Task: among 10 crystals that contain silicon, locate one whose band gap lies within 0.200 eV of 1.184 eV. Each candidate gets its own HSE06 calculation in the unnamed plane-wave code. We take structures that were relaxed beforehand with PBEsol, not with the method of these calculations.

Each candidate comes with a known mean atomic mass, as follows:

```
candidate	structure	mean atomic mass (u)
Si2GeO6	C222	25.0
Hf2SiSnO8	I-4m2	52.6
Na6WSiO8	P2	29.9
Ru4SiGe3	R3	81.3
Si4Ge	R3m	37.0
Si2Ge	P3m1	42.9
ZrSiO4	P-4m2	30.6
Li4Mg2SiGeO8	Pm	19.1
SiGeSnCO8	Imm2	30.0
Si7Sn	Cm	39.4
```

For crystals that contain silicon, earlier results link a higher mean atomic mass to a smaller band gap in most cases. That guides which candidate comes next.

1. We start with Si7Sn and get 0.788 eV.
2. Since the value is too low, we try ZrSiO4, which has a lower mean atomic mass (30.6 u). Result: 3.803 eV.
3. We fit a straight line to the last two results and find a mean atomic mass of about 38.2 u. Among the rest, Si4Ge (37.0 u) is nearest. It gives 1.070 eV.

This is the crystal we want, and the search ends.